A search over the strain along [010] under uniaxial stress for a target mean nearest-neighbour distance of Cs2CdPbBr6 (Pmm2)

Calculations with PET-OMAD-S in UPET are used to find a strain along [010] under uniaxial stress for Cs2CdPbBr6 (Pmm2). At that setting, the mean nearest-neighbour distance should equal 2.9806 Å within 0.0010 Å. Calculations are available only at the following settings: -1.2, 0, +1.2 and +2.4 %.

The first setting is 0 %. It gives 2.9911 Å. The current value is too high. We recall that stretching a crystal usually moves its atoms apart. This points to -1.2 % as the next setting, and the calculation gives 2.9804 Å. This lies within the tolerance of the target, so the search ends.